Using WC in SIESTA, we search for the biaxial strain in the (0001) plane that gives Ti4AlN3 (P6_3/mmc) an in-plane stress of −9.75 GPa, within 1.00 GPa. At settings other than -2, -1, +1 and +2 %, no runs could be done.

We start at −1 %, which gives −4.85 GPa.
Up to this point the value was too high. It is known that more stretching needs more tensile stress, so the search moved to −2 % and obtained −10.32 GPa.
The result lies close enough to −9.75 GPa to count as a match, and the search stopped here.
An interpolation between the runs gives about −1.90 % as the setting for exactly −9.75 GPa.